**The strain along [110] under uniaxial stress at which Ca2SiO4 (I4/mmm) reaches the wanted minimum direct gap**

The minimum direct gap of Ca2SiO4 (I4/mmm) should come to 5.19 eV, within 0.01 eV. I searched for the strain along [110] under uniaxial stress that does this, using PBEsol in CP2K. Keep in mind that the settings are limited to 0, +0.8, +1.6 and +2.4 %.

I began with a run at 0 %. It came out at 5.25 eV. The value from the first run was too high, and that run already used an extreme setting. So the search can only go one way. +0.8 % comes next and gives 5.24 eV.

The last step moved toward the target without reaching it. A run further along, at +2.4 %, gave 5.14 eV. From the last two runs, a linear estimate gives roughly +1.60 %. So I ran +1.6 %, the nearest setting. That gave 5.19 eV. This lies within the tolerance of the target. The search took four runs.